Calculations with LDA in VASP 6.6.1 were run on one candidate at a time to find which of 16 crystals that contain potassium had a formation energy of -1.02 eV/atom, within 0.10 eV/atom.

Earlier calculations had already given mean nearest-neighbour distance for every candidate. These values are listed below.

| candidate | mean nearest-neighbour distance (Å) |
|---|---|
| KYAl8 (C2/m) | 2.7000 |
| K3NaS2 (Fd-3m) | 3.0384 |
| CsK2 (P6_3/mmc) | 4.4866 |
| KTi2BiO6 (Pmm2) | 1.9915 |
| Cs3KCl4 (Im-3m) | 3.3931 |
| KW3 (Fm-3m) | 2.7965 |
| KLaZr2O6 (Pmm2) | 2.1662 |
| K2TaVS6 (P4/mmm) | 2.5102 |
| CsKWF6 (F-43m) | 2.1907 |
| K2TaNbSe6 (P4/mmm) | 2.7115 |
| K2TaNbO6 (P4mm) | 2.1348 |
| KHf2BiO6 (Fm-3m) | 2.1948 |
| RbKPb2O3 (R-3m) | 2.3796 |
| K2Pb2Se5 (C2/c) | 2.7990 |
| K2TeCl6 (Fm-3m) | 2.7265 |
| KHf2AlO6 (Amm2) | 1.9382 |

In earlier results for crystals that contain potassium, a higher formation energy was mostly found where the mean nearest-neighbour distance was larger. This trend guided the search. The search began with KHf2AlO6, whose formation energy came out as -3.20 eV/atom. Since the last result fell short of the target, K2Pb2Se5 was tried next, as its mean nearest-neighbour distance of 2.7990 Å was larger. It gave -0.62 eV/atom. A straight line through the last two results put the target at a mean nearest-neighbour distance of about 2.6655 Å. Of the remaining candidates, KYAl8 came nearest, with 2.7000 Å, and it gave -0.11 eV/atom. With KYAl8, the value went the wrong way despite the rule of thumb, so mean nearest-neighbour distance was not the only factor. The search was continued. Since the last result exceeded the target, RbKPb2O3 was tried next, as its mean nearest-neighbour distance of 2.3796 Å was smaller. It gave -1.45 eV/atom. The last two results, joined by a straight line, suggested a mean nearest-neighbour distance of about 2.4824 Å. The next run was therefore for K2TaVS6, at 2.5102 Å, and gave -1.00 eV/atom. The tolerance was met with this crystal, and the search ended.